Biaxial strain in the (10-10) plane as a handle on the strain normal to the plane of GaS (R-3m)

The task is to find the biaxial strain in the (10-10) plane that brings the strain normal to the plane of GaS (R-3m) to 0.6 %, within 0.1 %, using HSE06+D3 in VASP. Our options for the calculation are -2, -1, +1 and +2 %. Any answer has to be one of these.

First we try -1 %, which gives 0.2 %.
With the value too low, and given that a crystal that is stretched in a plane usually gets thinner across it, the next setting to try is -2 %. It gives 0.6 %.
Close enough to 0.6 %, and the search ends after two runs.